For Li3P (P6_3/mmc), I searched for the pressure that sets its density to 1.67 g/cm³, within 0.02 g/cm³, using r2SCAN in VASP 6.6.1. Only the following settings could be computed: 0, 3, 6, 9 and 12 GPa.

The first calculation, at 0 GPa, comes out at 1.48 g/cm³. So far the value was too low. It is well established that pressure raises the density, so the next setting to try was 3 GPa, and it gave 1.58 g/cm³. By a straight line through the last two points, the target should lie around 5.7 GPa. At 6 GPa, the nearest setting, the result is 1.67 g/cm³. This falls within the tolerance, and I stopped there.